Search over share of Se replaced by S for a target Young's modulus of PbSe (rock salt)

Calculations (PBE, VASP) are used to find at which share of Se replaced by S the Young's modulus of PbSe (rock salt) equals 74.6 GPa, to within 0.4 GPa. Runs are possible only at the following settings: 0, 25, 50, 75 and 100 %.

The first run is made at 75 %. Result: 72.6 GPa. This is too low. The direction is not known from one run, so a second run is made at 50 %. It gives 70.4 GPa. A straight line through the last two runs reaches the target at about 98 %. The nearest available setting, 100 %, gives 74.9 GPa. The value is within the tolerance, and the search was stopped here, after three runs.